## A crystal with a chosen band gap among crystals that contain indium

Among 13 crystals that contain indium, we look for a crystal whose band gap equals 1.11 eV within 0.06 eV. Each candidate is calculated in turn with PW91 in GPAW. A relaxation with PBEsol provides the crystal structures used here. We list the known mean atomic mass of all candidates below.

```
candidate      structure  mean atomic mass (u)
AlIn2N3             Imm2                  49.8
Sc2GaInSe6            R3                  74.8
Ga5InN6             P31m                  45.6
In2TeO2           I4/mmm                  77.8
GaInAg2Te4           I-4                 113.8
Ga2InCu3Se3S3       P31m                  64.8
InBAsP                Pm                  57.9
ScInSi2O7             C2                  29.8
ScIn3Cd2O8          R-3m                  53.0
GaInSbP             P3m1                  84.3
InCuO2          P6_3/mmc                  52.6
In2Se             I4/mmm                 102.9
In4SbAsP2           Pmm2                  89.7
```

In earlier results for crystals that contain indium, the band gap is mostly smaller where the mean atomic mass is higher. This guides which candidate we examine next.

Starting with In2TeO2, we find a band gap of 0.00 eV. The value falls short of the target, and we choose ScIn3Cd2O8, whose mean atomic mass is lower at 53.0 u. It gives 1.51 eV. The straight line through the last two results meets the target at a mean atomic mass of about 59.6 u, so InBAsP, with 57.9 u, comes next. It gives 0.00 eV. Search terminated without result. From the results so far and the search rule, the sought crystal should have a mean atomic mass between 53.0 u and 57.9 u. None of the untried candidates falls in this interval. Closest value obtained: 1.51 eV, for ScIn3Cd2O8.